Which of the crystals of space group Cm has the wanted band gap

Our goal is a crystal with a band gap of 0.96 eV, allowing 0.05 eV either way. There are 14 crystals of space group Cm to choose from, and each calculation, done with PBE+D3 in GPAW, covers one of them. A relaxation with PBE provided the crystal structures for these calculations. The table below gives the mean atomic mass of each candidate, which is known beforehand.

| candidate | mean atomic mass (u) |
|---|---|
| Al2Ga3SbAs3P | 64.06 |
| Ga8Sb3As5 | 81.10 |
| Ga5In3SbAsP6 | 67.23 |
| In5As4P | 90.48 |
| AlIn3O6 | 46.74 |
| In5SbAs4 | 99.55 |
| Si6GeC5 | 25.10 |
| AlIn3P4 | 61.92 |
| GaInAs2 | 83.60 |
| Al2Ga2InAs4P | 63.89 |
| MgSn3O4 | 55.55 |
| AlGaO3 | 28.94 |
| Li2CuTeS3I | 53.51 |
| Ga8SbAsP6 | 58.77 |

To choose the next candidate, we use a trend from earlier results for crystals of space group Cm: where the mean atomic mass is higher, the band gap is mostly smaller.

Starting with Al2Ga2InAs4P, we get 0.76 eV. Since the result is too low, Ga8SbAsP6 comes next. Its mean atomic mass of 58.77 u is lower. The calculation gives 0.42 eV. The result for Ga8SbAsP6 moved away from the target, against the rule of thumb. So the mean atomic mass is not all that counts here. Being below the target, the result points to a lower mean atomic mass. For AlIn3O6 (mean atomic mass 46.74 u), the calculation gave 0.96 eV. That matches the target of 0.96 eV, so the search ends with this crystal.